### Which strain along [0001] under uniaxial stress gives TaNbC2 (R-3m) the wanted mean nearest-neighbour distance

Aim: find the strain along [0001] under uniaxial stress at which TaNbC2 (R-3m) has a mean nearest-neighbour distance of 2.2318 Å, within 0.0004 Å. Calculations with r2SCAN in the unnamed code. Runs can be set up at 0, +0.75, +1.5 and +2.25 %. Intermediate settings are not possible.

Starting at 0 %, the result is 2.2294 Å. The value is too low. Stretching a crystal usually moves its atoms apart, so the search moves to +1.5 %, which gives 2.2346 Å. A linear estimate gives about +0.69 %. Run at +0.75 %, nearest possible: 2.2319 Å. The target was 2.2318 Å, and this result is within tolerance. Done.